At which pressure does the lattice parameter a of Al2Ni2CuPt (P-4m2) reach 3.89 Å, within 0.01 Å? PBEsol calculations in VASP answer this. The set of possible settings consists of 0, 5, 10 and 20 GPa and nothing in between.

We start at 0 GPa and obtain 4.13 Å. We know that pressure usually shortens the lattice parameters. With the current value too high, this points to 5 GPa, which yields 4.06 Å. A linear estimate puts the target at about 17.1 GPa. The closest available setting is 20 GPa, which yields 3.89 Å. The result meets the target 3.89 Å within the tolerance, and we stop here after three runs.